### Screening crystals of space group P4/mmm by density

Here the goal is a density of 9.186 g/cm³, to within 0.400 g/cm³, among 14 crystals of space group P4/mmm. I did the calculations one by one with PW91 in GPAW 26.7.0. The table below gives the known mean atomic mass of each candidate.

| candidate | mean atomic mass (u) |
|---|---|
| TiTaC2 | 63.2 |
| AgBiSe2 | 118.7 |
| Lu2Ga8Pd | 92.2 |
| CuIr | 127.9 |
| InAlN2 | 42.5 |
| GaInN2 | 53.1 |
| TiVC2 | 30.7 |
| TiNbC2 | 41.2 |
| TaVC2 | 64.0 |
| HfWC2 | 96.6 |
| LiInO | 45.9 |
| SrZnF4 | 38.2 |
| ZrTaB2 | 73.4 |
| Pb2TeSe | 155.2 |

I chose the next candidate using a trend from earlier results: for crystals of space group P4/mmm, a higher mean atomic mass mostly means a higher density. I started with GaInN2, which gives 7.663 g/cm³. To bring the value up, ZrTaB2 is chosen for its higher mean atomic mass (73.4 u). Result: 9.216 g/cm³. This crystal is the one I was searching for.